Looking for the right band gap among crystals of space group Pmc2_1 that contain nitrogen

We are looking for a crystal with a band gap of 0.183 eV, within 0.040 eV, among 9 crystals of space group Pmc2_1 that contain nitrogen. The band gap of each candidate is calculated with LDA in GPAW, one by one. The atomic positions and cell shapes come from an earlier relaxation with r2SCAN. Here is the known mean atomic mass for each candidate:

```
candidate	mean atomic mass (u)
Al2PN	24.7
Ga2PN	46.1
AlTlPN	69.1
B2PN	16.7
GaAlN2	31.2
GaInAsN	68.4
In2PN	68.7
AlBPN	20.7
AlGaPN	35.4
```

Past results for crystals of space group Pmc2_1 that contain nitrogen point the way, since a higher mean atomic mass in these crystals has mostly come with a smaller band gap.

We start with AlTlPN, which comes out at 0.000 eV. The value lies below the target. A crystal with a lower mean atomic mass should help, so In2PN (68.7 u) is next, giving 0.000 eV. That is too low, so the next pick has a lower mean atomic mass: GaInAsN, at 68.4 u. It gives 0.000 eV. Since the value falls short, we look for a lower mean atomic mass and choose AlGaPN, with 35.4 u. Its result is 0.170 eV. So this is the crystal we set out to find, and it took four runs to get there.